**Searching among crystals of space group Pm that contain silicon for a crystal with a target maximum zone-centre phonon frequency without LO shift**

Target: a maximum zone-centre phonon frequency without LO shift of 417.74 cm⁻¹, within 4.00 cm⁻¹, among 11 crystals of space group Pm that contain silicon. Method: PET-OMat-S in UPET, one candidate per run.

Before the search starts, the mean nearest-neighbour distance of the candidates is already available from earlier calculations. The values are collected here.

| candidate | mean nearest-neighbour distance (Å) |
|---|---|
| Zr2TiPtSi4 | 2.5395 |
| NiPd3Si2Ge2 | 2.4222 |
| Zr2HfWSi4 | 2.5693 |
| Ni4Pt3RuSi8 | 2.3446 |
| Pd3Pt2IrSi3 | 2.4264 |
| Ni2IrRuSi4 | 2.3629 |
| Pd7IrSi6Ge2 | 2.4561 |
| TaSi5Ge3C3 | 2.0649 |
| HfV3Si3Ge | 2.4818 |
| Pd5PtSiGe2 | 2.5037 |
| Ni2Ru2Si3Ge | 2.3735 |

Among crystals of space group Pm that contain silicon, a larger mean nearest-neighbour distance has mostly gone together with a lower maximum zone-centre phonon frequency without LO shift in earlier results. The search uses this as a guide.

NiPd3Si2Ge2 is calculated first, and its maximum zone-centre phonon frequency without LO shift is 369.45 cm⁻¹. The value is too low. We move to a smaller mean nearest-neighbour distance and take Ni2IrRuSi4 (2.3629 Å), which gives 416.70 cm⁻¹. This value satisfies the tolerance, and the search among the crystals stops with this one.